We want to find the strain along the line at right angles to a shortest lattice vector under uniaxial stress at which In8Te2Se5S (single layer) has an effective hole mass of 0.506 mₑ, to within 0.010 mₑ. The calculations are done with PBEsol in GPAW. Each run must use one of the settings -3, -1.5, 0, +1.5 and +3 %. Other settings are not available.

We start at 0 % and obtain 0.271 mₑ. Too low. To learn the direction, we make a second run at −1.5 %, which yields 0.274 mₑ.

The last step went the right way but not far enough. We go further, to −3 %, and obtain 0.508 mₑ. The result is within the tolerance, which completes the search. In total we made three runs.